Which of 15 crystals that contain calcium has a volume per atom of 33.5 Å³, within 0.8 Å³? The search answers this by calculating one candidate at a time with SevenNet-l3i5 in SevenNet 0.13.0. For every candidate, the mean atomic mass is already known. It is given in the table below.

| candidate | structure | mean atomic mass (u) |
|---|---|---|
| CaZrAl2O6 | R32 | 28.1 |
| CaFePbBiO6 | F-43m | 60.8 |
| Ca3SiN | Pm-3m | 32.5 |
| CaAl2C2 | P-3m1 | 23.6 |
| CaCu2Ge2 | I4/mmm | 62.5 |
| Ca2NbBiO6 | I4/m | 47.8 |
| Ca2RuO4 | I4/mmm | 35.0 |
| BaCaHf2O6 | Pm | 63.0 |
| Ca3La3Pb2 | R-3m | 118.9 |
| CaAu2Si2 | I4/mmm | 98.0 |
| SrCaSn2O6 | Imm2 | 46.1 |
| Ca3SnN | Pm-3m | 50.6 |
| SrCaMg4Bi4 | P2/m | 106.1 |
| Ca2MgPdPt | Imm2 | 81.2 |
| Ca9GeSn2O3 | P-3m1 | 47.9 |

For crystals that contain calcium, earlier results link mean atomic mass and volume per atom. A higher value of one mostly comes with a higher value of the other. The choice of candidates follows this.

Candidate 1 is CaAu2Si2, with a volume per atom of 19.3 Å³.

The value is below the target. The next candidate should have a higher mean atomic mass. Ca3La3Pb2 has 118.9 u, and it gives 33.3 Å³.

The target of 33.5 Å³ is reached within the tolerance. This crystal is the answer, found after two runs.